Finding the biaxial strain in the (001) plane that gives PtH4 (I4_1md) a desired band gap

This section seeks the biaxial strain in the (001) plane at which PtH4 (I4_1md) attains a band gap of 2.138 eV, to within 0.007 eV, using PBEsol as implemented in VASP. Calculations are available only at -2, -1, 0, +1 and +2 %, so the answer can be given only in terms of these settings.

At +1 %, the initial run produces 2.256 eV.

The value lies above the target, but one run alone cannot show which way to go, and a second run at -1 % therefore follows. It gives 2.177 eV.

A straight line through the last two runs reaches the target at about -2.0 %. The nearest available setting is -2 %, which gives 2.134 eV.

With this value inside the tolerance, the search is complete, having taken three runs in total.